The in-plane stress of Ag2Te (P2_1/c) depends on the biaxial strain in the (001) plane. We look for the setting that gives 0.57 GPa, within 0.10 GPa. Each run uses PBEsol in the unnamed code. We restrict the search to the settings we can compute, which are -1.5, -0.75, +0.75 and +1.5 %.

We start at -0.75 %. The result is -0.64 GPa.

Our current result is too low. Because more stretching needs more tensile stress, we choose +1.5 % next. That run gives 1.21 GPa.

A straight line through the last two runs reaches the target at about +0.72 %. The nearest available setting is +0.75 %. It gives 0.62 GPa.

That is close enough to 0.57 GPa, and we stop here after three runs.